This memo covers a search through 8 crystals of space group R-3m for a minimum direct gap of 0.212 eV, with a tolerance of 0.050 eV. I run LDA calculations in SIESTA 5.4.2 on one candidate at a time.

The table below lists the volume per atom of each candidate from earlier calculations.

| candidate | volume per atom (Å³) |
|---|---|
| GeSnTe2 | 28.4 |
| RbBiS2 | 27.5 |
| Y2Se3 | 26.8 |
| NaTaN2 | 11.5 |
| MgZnSe2 | 19.1 |
| KBiS2 | 26.0 |
| NaBiS2 | 23.0 |
| InAlN2 | 10.3 |

Earlier results for crystals of space group R-3m show that those with a larger volume per atom mostly have a smaller minimum direct gap. This relation guides the choice among the candidates. For NaTaN2, the first candidate, I get 1.853 eV. The value lies above the target, which points to a larger volume per atom. The next candidate is GeSnTe2, with 28.4 Å³, and it yields 0.195 eV. That matches the target of 0.212 eV, and the search ends after two runs.